# Target minimum direct gap of Al2GaBN4 (P-6m2) and the corresponding pressure

A minimum direct gap of 2.11 eV, within 0.01 eV, was sought for Al2GaBN4 (P-6m2) by varying the pressure. All runs were performed with PBE+D3(BJ) in Quantum ESPRESSO. The settings available for the runs are limited to 0, 1, 2, 3 and 4 GPa.

The calculation at 0 GPa, the first of the series, gave 1.87 eV. With the first run placed at the end of the range and its value found to be too low, the settings on one side were excluded. The calculation at 2 GPa followed and gave 2.00 eV. According to a straight line through the two latest results, the target lies at about 3.7 GPa. At 4 GPa, the nearest possible setting, 2.11 eV was obtained. This result is within the tolerance, so the search was concluded.